Among 12 crystals that contain magnesium, we look for one whose elastic constant C44 equals 20 GPa, within 3 GPa, calculating one candidate after another with PBEsol in the unnamed plane-wave code. From earlier calculations, the formation energy of every candidate is already known:

| candidate | structure | formation energy (eV/atom) |
|---|---|---|
| MgCd5Se3S3 | P3m1 | -0.713 |
| MgSnO3 | R32 | -2.147 |
| Mg2ZrTiO6 | P4/mmm | -2.550 |
| BaMg4 | I4/mmm | 0.016 |
| MgGa2Te4 | I-4 | -0.437 |
| Mg2Cd2TeSe3 | R3m | -0.790 |
| MgZr2IN3 | P4/mmm | -1.346 |
| LiMg2InS4 | I-42m | -1.187 |
| Mg2CdHgTe4 | P3m1 | -0.538 |
| MgHf3N4 | Pm-3m | -1.766 |
| Mg3SeO6 | R-3 | -2.010 |
| Mg2HfGeSe6 | R3 | -0.852 |

Earlier results for crystals that contain magnesium show that those with a higher formation energy mostly have a lower elastic constant C44. This guides the choice of the next candidate. For the first candidate, Mg2CdHgTe4, the calculation yields an elastic constant C44 of 10 GPa. To bring the result up toward the target, we choose a lower formation energy: MgCd5Se3S3 with -0.713 eV/atom, giving 14 GPa. From a straight line through the two latest points, the target lies at a formation energy of about -0.975 eV/atom. Among the rest, Mg2HfGeSe6 with -0.852 eV/atom is closest. It returns 21 GPa. That identifies the crystal in question, which ends the search after three runs.